# Finding the biaxial strain in the (001) plane that gives PbS (rock salt) a target mean nearest-neighbour distance

We want to find the biaxial strain in the (001) plane at which PbS (rock salt) has a mean nearest-neighbour distance of 2.988 Å, to within 0.001 Å, using PBE in GPAW 26.7.0. The settings open to us are 0, +0.75, +1.5 and +2.25 %, and no runs are possible in between.

Starting from 0 %, the result is 3.000 Å.

The first run used the setting at the very end of the range, and its result came out too high. That leaves only the settings on one side of it, so the next run used +0.75 %, which gave 2.994 Å.

A linear estimate based on the last two runs suggests about +1.50 %, so the next run is at +1.5 %, which comes out at 2.988 Å.

This lies within the tolerance of the target, so the search ends here, after three runs.

The runs discussed so far are summarised below, from first to last.

```
strain (%)  mean nearest-neighbour distance (Å)
0                                         3.000
0.75                                      2.994
1.5                                       2.988
```